Problem: find one of 16 crystals that contain selenium with a formation energy of −0.77 eV/atom, allowing 0.05 eV/atom. Calculations use PET-OMat-S+D3(BJ) in UPET, one candidate at a time.

The table lists the volume per atom of every candidate, taken from earlier calculations.

| candidate | volume per atom (Å³) |
|---|---|
| Zn10Te3SeS6 (P1) | 22.116 |
| Zn2BeSe2S (Imm2) | 19.504 |
| In2Se2S (P-3m1) | 24.394 |
| ZrHf3Se8 (C2/m) | 24.292 |
| GeSeS (P1) | 24.538 |
| ZnSe (wurtzite) | 22.684 |
| ZrHfSe2S2 (P-3m1) | 22.950 |
| ZnCd3TeSe2S (Amm2) | 27.627 |
| Sb4Te3Se2S (Cm) | 28.549 |
| GaSe (P6_3mc) | 24.535 |
| Zr3TiSe8 (Pmm2) | 24.705 |
| In6TeSe3S2 (Cm) | 29.387 |
| SnSb2Te2Se2 (R3m) | 29.018 |
| Zn3BeSeS3 (R3m) | 18.695 |
| Hg2TeSe (R3m) | 32.350 |
| MgInSe2I (P2/m) | 28.106 |

Among crystals that contain selenium, a larger volume per atom mostly goes with a higher formation energy, according to earlier results. The search uses this rule. The first run concerns ZnSe and gives −0.65 eV/atom. This result is too high. A crystal with a smaller volume per atom is tried next. That is Zn10Te3SeS6, with a volume per atom of 22.116 Å³. It gives −0.68 eV/atom. The value exceeds the target, so the choice moves to a smaller volume per atom. Zn2BeSe2S (19.504 Å³) gives −0.75 eV/atom. This crystal is the one sought, and the search ends.